This section determines the share of Ga replaced by Al for which the volume per atom of Ga3InAs3N (Pmm2) is 21.119 Å³ within 0.020 Å³. All runs use PBE in VASP 6.6.1. Runs are available at 0, 16.7, 50, 83.3 and 100 % and at no intermediate or further settings.

The run at 0 % is the first and gives 21.535 Å³. The first run used a setting at one end of the available range, and the result was too high. Only settings on one side are therefore left, and 16.7 % was run next. It gave 21.441 Å³. The straight line through the two most recent results crosses the target at about 74 %. At 83.3 %, the nearest setting available, the result is 21.215 Å³. The last step went in the right direction but not far enough, so the next run is at 100 %. It gives 21.119 Å³. This is sufficiently close to the target of 21.119 Å³, so the search ends after four runs.